This search asks which of 9 crystals of space group Cmc2_1 that contain selenium has a transverse speed of sound of 1.63 km/s, within 0.03 km/s. We calculate the transverse speed of sound with PBEsol in the unnamed code, one candidate at a time. The following table gives the known mean atomic mass for all candidates.

| candidate | mean atomic mass (u) |
|---|---|
| CdHg2Se2S | 117 |
| CdHg2SeS2 | 109 |
| K2SeS2 | 44 |
| Ag2SnTe2Se | 111 |
| Mg2CdSeS2 | 51 |
| MnSe | 67 |
| Cu2GeSe2S | 65 |
| Ag2SiSe3 | 80 |
| Ag2SnSeS2 | 80 |

In earlier results, crystals of space group Cmc2_1 that contain selenium whose mean atomic mass is higher mostly show a transverse speed of sound that is lower. The choice of candidates relies on this. We start with Ag2SnTe2Se, whose transverse speed of sound comes out as 1.43 km/s. Too low, so we choose CdHg2SeS2, whose mean atomic mass is lower at 109 u. Its result is 1.48 km/s. The result falls short of the target. We pick Ag2SiSe3, with a lower mean atomic mass of 80 u, and obtain 1.63 km/s. This crystal meets the target, and the search ends.